# Finding the pressure that gives ZnCo3NiCu3 (P-6m2) a chosen volume per atom

At what pressure does the volume per atom of ZnCo3NiCu3 (P-6m2) come to 10.97 Å³, within 0.02 Å³? I answered this with PBEsol calculations in GPAW 26.7.0. For this part of the report, the only settings that could be modelled were 0, 2, 4, 6 and 8 GPa.

The first run, at 4 GPa, gives 10.87 Å³. It is known that pressure lowers the volume per atom. As the result up to this point was too low, this pointed towards 0 GPa, which gave 11.09 Å³. A straight line through the last two runs reaches the target at about 2.2 GPa. The nearest available setting is 2 GPa, which gives 10.98 Å³. This is close enough to 10.97 Å³ to meet the tolerance, and so the search ended.

The table below lists all of the runs described above, in the order in which they were carried out.

| pressure (GPa) | volume per atom (Å³) |
|---|---|
| 4 | 10.87 |
| 0 | 11.09 |
| 2 | 10.98 |